# Which biaxial strain in the (100) plane gives LaYV2O8 (I-4) the wanted minimum direct gap

This entry records a search over biaxial strain in the (100) plane for LaYV2O8 (I-4). The target is a minimum direct gap of 2.883 eV, within 0.006 eV, and each run is a PBEsol calculation in the unnamed plane-wave code. The available runs cover -3, -2, -1 and 0 % and nothing in between.

The run at -2 % comes out at 2.846 eV.

That is too low, and one run does not tell me which way to go, so I try 0 % next. It gives 2.913 eV.

A straight line through the last two runs reaches the target at about -0.9 %. The nearest setting available is -1 %, which gives 2.884 eV.

That is within the tolerance, so I ended the search here after three runs.